Which of 13 crystals of space group P3m1 has a density of 3.3 g/cm³, within 0.1 g/cm³? Candidates are calculated one after another with CHGNet 0.3.0, run in the chgnet package. Listed below is the mean atomic mass of each candidate, known beforehand.

| candidate | mean atomic mass (u) |
|---|---|
| GaInSb2 | 107.02 |
| YAl7N8 | 24.36 |
| CdPbS2 | 95.93 |
| Al3InP4 | 39.96 |
| AlBN2 | 16.45 |
| MgZn4CuO6 | 37.11 |
| Ga2BAs3 | 62.50 |
| Al2In2P3N | 48.82 |
| ZnCdTe2 | 108.25 |
| Ga3AsP2 | 57.67 |
| Si2Ge | 42.93 |
| AlIn3As3P | 78.40 |
| AlIn3SbAs3 | 89.75 |

Previous results for crystals of space group P3m1 indicate that a higher mean atomic mass mostly comes with a higher density. Candidates were chosen with this in mind.

1. The search starts with AlIn3As3P, for which a density of 4.8 g/cm³ is obtained.
2. Too high. Next comes MgZn4CuO6, whose mean atomic mass is lower (37.11 u). Result: 5.0 g/cm³.
3. Contrary to the rule of thumb, the value for MgZn4CuO6 lies further from the target. Evidently more than the mean atomic mass matters. The search proceeds. Since the last value exceeds the target, a candidate with a lower mean atomic mass is chosen. AlBN2 (16.45 u) gives 3.3 g/cm³.

This crystal matches the target, so the search is stopped. Total: three runs.